### Screening crystals that contain tungsten for a particular formation energy

Here, 8 crystals that contain tungsten are candidates for a formation energy of -0.555 eV/atom, with a tolerance of 0.010 eV/atom. Their formation energies are calculated singly with r2SCAN, run in VASP, until one fits. Each candidate's mean nearest-neighbour distance is known from earlier work of this kind and is shown in the following table.

```
candidate         mean nearest-neighbour distance (Å)
AlWSe2S2 (Cmmm)                                 2.396
Ti2WSi3Ge3 (C2)                                 2.583
HfW (R-3m)                                      2.959
TiTaW5Mo (R3m)                                  2.724
VWSi4 (I4_1/amd)                                2.572
TaW6 (R-3)                                      2.742
AlCuW (Imma)                                    2.533
WSnTeSe3 (C2/m)                                 2.609
```

The choice of candidates is guided by a trend seen in earlier results for crystals that contain tungsten, in which a larger mean nearest-neighbour distance is mostly accompanied by a higher formation energy.

1. The first calculation, for AlCuW, yields -0.126 eV/atom.
2. The last result lies above the target, which points to a crystal with a smaller mean nearest-neighbour distance. AlWSe2S2, at 2.396 Å, produces -0.551 eV/atom.

This crystal is therefore the one sought, and the search ends here.